Target: a density of 6.620 g/cm³ ± 0.010 g/cm³ for Sc2Ga3InN6 (Pm). The setting varied is biaxial strain in the (001) plane, and each run is a PBEsol calculation in VASP. The available settings are limited to -1, 0, +1 and +2 %.

A first calculation at 0 % returns 6.522 g/cm³. The current value is too low, and stretching a crystal usually lowers its density. The search therefore continued with -1 %, which produced 6.623 g/cm³. This is within the tolerance of the target, so the search ends here.